At what biaxial strain in the (100) plane does the density of states near the Fermi level of Fe5Ni2Pt3 (P4/mmm) reach 0.716 states/eV per atom, within 0.005 states/eV per atom? Calculations with revPBE in SIESTA answer this. The crystal structures had been relaxed with PBEsol before these calculations. No setting other than -4.5, -3, -1.5 and 0 % is open for a run.

First run: 0.697 states/eV per atom at 0 %.

The first run sat at the edge of the available settings. It came out too low. Settings on only one side are left to try. The run with -1.5 % gives 0.713 states/eV per atom. That is within the allowed distance from 0.716 states/eV per atom. The search is complete.